The question is at which biaxial strain in the (0001) plane the strain normal to the plane of Al2AsP (R3m) reaches 1.42 %, within 0.10 %. It is answered by GFN1-xTB calculations in tblite 0.8.0. Only the settings -2.4, -1.2, +1.2 and +2.4 % can be used for the runs.

First, +2.4 % is tried. This gives −1.35 %. It is known that a crystal that is stretched in a plane usually gets thinner across it. With the current value too low, the search was therefore moved to −1.2 %, which gave 0.72 %. Linear estimation from the last two runs points to about −2.4 %, so −2.4 % is used as the nearest setting. This yields 1.47 %. The target of 1.42 % is reached within the tolerance. No further settings were tried.